I want to know at what pressure the lattice parameter a of SiO2 (Pa-3) comes to 4.4448 Å, within 0.0010 Å, and I determine this from PBEsol calculations run in the unnamed plane-wave code. I can run the calculation at 0, 1.5, 3 and 6 GPa and at no other setting.

Starting point: 0 GPa, with a result of 4.4519 Å. The value so far is too high. Since pressure usually shortens the lattice parameters, I moved to 1.5 GPa, which gave 4.4453 Å. That meets the target within tolerance. I ended the search after two runs.